For B3As2P (Imm2), we look for the biaxial strain in the (100) plane giving a maximum zone-centre phonon frequency without LO shift of 742.3 cm⁻¹, accepting results within 2.0 cm⁻¹. The calculations use PET-MAD-S 1.6 in UPET. Calculations can be carried out only at 0, +0.8, +1.6 and +2.4 %, so any answer is restricted to these settings.

The first run, at 0 %, gives 756.3 cm⁻¹.

The first run used a setting at the end of the available range, and its result was too high. Only settings on one side therefore remain, and the next to try is +1.6 %, which gives 725.9 cm⁻¹.

A straight line through the last two runs reaches the target at about +0.74 %. The nearest available setting is +0.8 %, which gives 741.0 cm⁻¹.

That is within the tolerance of the target value, and no further runs are needed.